### The biaxial strain in its plane at which PbSe (single layer) reaches a chosen minimum direct gap

For PbSe (single layer), the minimum direct gap is to be brought to 1.21 eV, within 0.01 eV, by choosing the biaxial strain in its plane. Calculations with PBEsol in Quantum ESPRESSO at different settings settle the question. Calculations are available only at -1.2, 0, +1.2 and +2.4 %, so the answer has to be chosen from among these settings.

The first run, at 0 %, gives 1.13 eV. Since the result is too low and a single point gives no direction, a second run at −1.2 % is needed. It yields 1.06 eV. The linear estimate from the last two runs is about +1.4 %, so the next run is at the nearest available setting, +1.2 %. It gives 1.20 eV. This meets the target of 1.21 eV within the tolerance, which ends the search.